To find the biaxial strain in the (0001) plane giving Al5InSb6 (P31m) an in-plane stress of 1.10 GPa (tolerance 0.20 GPa), a series of PET-OMat-S calculations was run in UPET 0.3.1. Permitted settings for the runs: -2, -1, +1 and +2 %.

The first run, at -2 %, gives -2.14 GPa. More stretching needs more tensile stress, and the value so far is too low. The next run accordingly uses -1 % and yields -1.04 GPa. A linear estimate from the last two points puts the target near +0.9 %. The run at +1 %, the closest available setting, gives 0.98 GPa. This is within the tolerance, and the search ends.